We look for the pressure that brings the density of YNbO4 (P-4m2) to 6.448 g/cm³ within 0.009 g/cm³, using LDA in GPAW 26.7.0. Runs are possible at 0, 1.5, 3 and 6 GPa, and at no other setting.

The search begins at 1.5 GPa, which gives 6.312 g/cm³. The current result is too low. We use the fact that pressure raises the density and choose 6 GPa as the next setting. This run gives 6.447 g/cm³. With this run the target 6.448 g/cm³ is met within the tolerance. The search is complete after two runs.